### Selecting among crystals of four elements by minimum direct gap

Which of 8 crystals of four elements has a minimum direct gap of 4.04 eV, within 0.10 eV? The minimum direct gap is calculated for one candidate at a time with LAK in VASP. The crystal structures had been relaxed beforehand with a different method, r2SCAN.

We know the mean atomic mass of all candidates beforehand. It is given in the table.

| candidate | structure | mean atomic mass (u) |
|---|---|---|
| AlGaInAs3 | P6_3mc | 72.7 |
| Hf2Al3C2N3 | Imm2 | 50.4 |
| SnPb4Se2S3 | I4/mmm | 120.2 |
| Zn4Si3GeN8 | P1 | 33.2 |
| ZrHfSn2O8 | P422 | 52.9 |
| SiGeSn2O8 | R3m | 38.8 |
| BaSrZr2O6 | P4/mmm | 50.3 |
| Li2TaNbO6 | P4/m | 38.4 |

Among crystals of four elements, a higher mean atomic mass has in earlier results mostly gone together with a smaller minimum direct gap. The search draws on this tendency. The first candidate is BaSrZr2O6. Its minimum direct gap comes out as 4.25 eV. Too high a result points to a crystal with a higher mean atomic mass. The choice is ZrHfSn2O8, with 52.9 u. It yields 3.94 eV. The result falls within the tolerance around the target. This crystal is therefore the one looked for, found after two runs.